This section describes a search among 10 crystals of three elements for a formation energy of −1.75 eV/atom (tolerance 0.09 eV/atom). Candidates were calculated sequentially with revPBE+D3(BJ) in VASP 6.6.1.

Earlier calculations provide the volume per atom for every candidate. These values are collected in the following table.

```
candidate  structure  volume per atom (Å³)
SrMg2F6        P-3m1                  12.4
Si3GeO8         P3m1                  18.4
Ca3PbO         Pm-3m                  22.1
Ca3GeO         Pm-3m                  20.3
In3Sb2As        Imm2                  32.4
Ca3SnO         Pm-3m                  21.7
In2AuSb3       P-3m1                  25.6
Al2SbAs          R3m                  25.4
Al4AsP3        P-43m                  20.5
MgZnO2        Pmn2_1                  12.0
```

For crystals of three elements, earlier calculations indicate that the formation energy is mostly higher where the volume per atom is larger. This relation informed the order in which candidates were examined.

The first calculation, for SrMg2F6, yields a formation energy of −3.48 eV/atom.

This is too low, so a crystal with a larger volume per atom was chosen next: Ca3SnO, with a volume per atom of 21.7 Å³. It gives −1.75 eV/atom.

Its value matches the target of −1.75 eV/atom within the tolerance, so this is the crystal being looked for.